## A search over uniaxial strain along y for the wanted volume per atom of InBi (zinc blende)

Which uniaxial strain along y brings the volume per atom of InBi (zinc blende) to 40.01 Å³? We accept anything within 0.10 Å³. To find out, we run PBEsol in the unnamed plane-wave code. The catch is that runs exist for -0.3, 0, +3.88 and +5.37 % and for nothing in between.

Start with +3.88 %. The value comes out at 39.44 Å³.

Right now we are too low. From physics, stretching a crystal usually gives it more volume. So the next run should use +5.37 %. That run gives 40.00 Å³. That result falls inside the tolerance. The search ends here, with two runs in total.